For HfSnSe3S (P3m1), the biaxial strain in the (0001) plane giving an in-plane stress of 2.12 GPa within 0.30 GPa is searched for, using r2SCAN+D3(BJ) as implemented in VASP 6.6.1. The settings considered here are restricted to -2, -1, +1 and +2 %.

Starting at +1 %, the calculation gives 1.44 GPa. It is known that more stretching needs more tensile stress. With the current value too low, the calculation was therefore repeated at +2 %, which yielded 2.76 GPa. The search therefore ends without a suitable setting. Although 2.12 GPa is bracketed by the results for +1 % and +2 %, neither is close enough. +2 % comes nearest, giving 2.76 GPa. By linear interpolation, the target would be reached at about +1.5 %.